We have 9 crystals of space group P6_3mc that contain oxygen and want the one whose band gap is 2.6 eV, within 0.2 eV. Each candidate gets its own PBE0@PBE calculation in GPAW, one after another. The starting point is a set of structures relaxed with PBEsol, a different method from the one behind these results.

Here is the mean atomic mass for each candidate, known before we start:

```
candidate  mean atomic mass (u)
NaTlO                      81.1
MgZn2O3                    33.8
Zn2GeO3                    41.9
SiCO4                      17.3
SnSiO4                     35.1
ZnO                        40.7
Mg2Pd3O8                   38.1
Zn2CdO3                    48.5
SiGeO4                     27.5
```

Earlier results for crystals of space group P6_3mc that contain oxygen show that a higher mean atomic mass mostly goes with a smaller band gap, and we use that to pick the next candidate. The first candidate is ZnO, with a band gap of 3.2 eV. The result is too high, so a crystal with a higher mean atomic mass comes next: Zn2CdO3, with a mean atomic mass of 48.5 u. It gives 2.3 eV. Drawing a straight line through the last two points, the target should sit near a mean atomic mass of 45.9 u. The closest remaining candidate is Zn2GeO3, at 41.9 u, which gives 2.5 eV. That matches the target of 2.6 eV, so this is the crystal the search was after.